At what strain along [100] under uniaxial stress does the volume per atom of Ce2HfO6 (Immm) reach 12.23 Å³, within 0.01 Å³? We answer this with PBEsol calculations in VASP. Only a fixed set of settings can be run: 0, +1, +2 and +3 %.

At +3 %, the first run gives 12.36 Å³.

The last value was too high. Since stretching a crystal usually gives it more volume, the right move is toward +2 %. The result there is 12.31 Å³.

Using a straight line through the last two runs, we expect the target near +0.4 %. The closest setting is 0 %, and it gives 12.23 Å³.

Good, that is within the tolerance. No more runs are needed.